Among 10 crystals that contain titanium, which one has a density of 6.32 g/cm³, within 0.20 g/cm³? To answer this, we calculate the density with PBE in the unnamed code, one candidate after another. Below, the candidates appear with their known mean atomic mass.

| candidate | mean atomic mass (u) |
|---|---|
| TiNbMo2 (C2/m) | 83.2 |
| MgTiO3 (R-3) | 24.0 |
| HfTi3Si3Ge (Pm) | 59.9 |
| LiLaZrTiO6 (P2/m) | 38.1 |
| Zr3TiS8 (Amm2) | 48.2 |
| Ti3NbSi2Ge2 (Pm) | 54.7 |
| TiSi2GeSn2C2 (P3m1) | 54.8 |
| TiSiC2 (P-4m2) | 25.0 |
| Ti3Ta3Si2C4 (P3m1) | 65.9 |
| Ti3SiGe4 (P-43m) | 57.8 |

Earlier results suggest a rule that holds for crystals that contain titanium. Where the mean atomic mass is higher, the density is mostly higher as well. We follow this rule in choosing candidates.

We begin with Ti3Ta3Si2C4. The result is 8.71 g/cm³. The value is too high. A lower mean atomic mass is called for, so LiLaZrTiO6 comes next (38.1 u). The result is 5.00 g/cm³. Drawing a straight line through the last two points, we expect the target at a mean atomic mass of roughly 48.0 u. We take Zr3TiS8 (48.2 u), the nearest remaining. The result is 3.96 g/cm³. Contrary to the guide, Zr3TiS8 took us further from the target. Evidently the mean atomic mass does not decide everything. We go on. Since the value was too low, the next candidate needed a higher mean atomic mass. We took HfTi3Si3Ge (59.9 u), which gave 6.28 g/cm³. The result matches the target of 6.32 g/cm³. This crystal is the one sought.